### Screening films with (100) faces by minimum direct gap

This search goes through 11 films with (100) faces looking for a minimum direct gap of 2.6 eV within 0.1 eV. The minimum direct gap of each candidate comes from a separate PBEsol calculation in the unnamed plane-wave code.

For reference, the candidates and their mean nearest-neighbour distances from earlier calculations are:

```
candidate        crystal structure                               film  mean nearest-neighbour distance (Å)
Pb7Se2S5(100)                 C2/m                              8.2 Å                                2.734
NbAlO4(100)                   P2_1                             14.6 Å                                1.877
ThSiO4(100)               I4_1/amd                             10.7 Å                                1.750
SiGeN2O(100)                  P2_1                              4.8 Å                                1.657
MgCdHg3S5(100)                Imm2                              4.1 Å                                2.433
MgZn4S5(100)                  Imm2                              5.7 Å                                2.280
Si3SnCl(100)                     –  13 Å, H-capped, Cl at the surface                                2.299
Ca4As2O(100)                I4/mmm                              9.0 Å                                2.548
La2SbTe3(100)               P4/nmm                              8.8 Å                                3.088
Si2GeC(100)                 Pmn2_1                              8.5 Å                                1.991
GaIn2Sb2As(100)               Imm2                              8.8 Å                                2.582
```

Among films with (100) faces, a larger mean nearest-neighbour distance has mostly gone with a smaller minimum direct gap in earlier results, and the search uses this to choose candidates.

To begin, we calculate Si3SnCl(100) and obtain 0.7 eV. We need to go up, so we try SiGeN2O(100), whose mean nearest-neighbour distance of 1.657 Å is smaller. The calculation gives 2.9 eV. The last two results, joined by a straight line, point to a mean nearest-neighbour distance near 1.745 Å. Running ThSiO4(100), whose mean nearest-neighbour distance of 1.750 Å is the nearest among those left, gives 4.6 eV. The rule of thumb did not hold for ThSiO4(100), whose result moved away from the target. So mean nearest-neighbour distance alone does not decide it. We need to come down, so we try MgZn4S5(100), whose mean nearest-neighbour distance of 2.280 Å is larger. The calculation gives 2.6 eV. The result lies within the tolerance, which makes this crystal the answer.